Finding the share of In replaced by Sc that gives InAlN2 (P3m1) a chosen density

We look for the share of In replaced by Sc that brings the density of InAlN2 (P3m1) to 4.6 g/cm³ within 0.1 g/cm³, calculating with optB88-vdW in SIESTA. The possible settings for a run are limited to 0, 33.3, 66.7 and 100 %, so the answer has to be found among these values.

Starting at 0 %, the result is 5.3 g/cm³.

The value obtained at the extreme setting used first is too high. This leaves only the settings on one side to be examined, beginning with 66.7 %, for which the calculation gives 4.0 g/cm³.

A linear estimate from the last two points puts the target near 36 %, so the run is made at 33.3 %, the closest setting available, and gives 4.6 g/cm³.

With this the target of 4.6 g/cm³ is met within the tolerance, and the search is complete.